A search over pressure for the wanted density of AlCu (CsCl type)

Take AlCu (CsCl type). We change its pressure until the density is 5.890 g/cm³, within 0.020 g/cm³. The calculations are optB86b-vdW, done in VASP 6.6.1. There are runs at 0, 2, 4, 6 and 8 GPa. Those are the only settings we can use.

Start with 0 GPa. The value comes out at 5.703 g/cm³. Right now we are too low. From physics, pressure raises the density. So the next run should use 2 GPa. That run gives 5.795 g/cm³.

A linear estimate from the last two points puts the target near 4.1 GPa. We run at 4 GPa, the closest available setting. That gives 5.882 g/cm³. This meets the target 5.890 g/cm³ within the tolerance. No more runs are needed.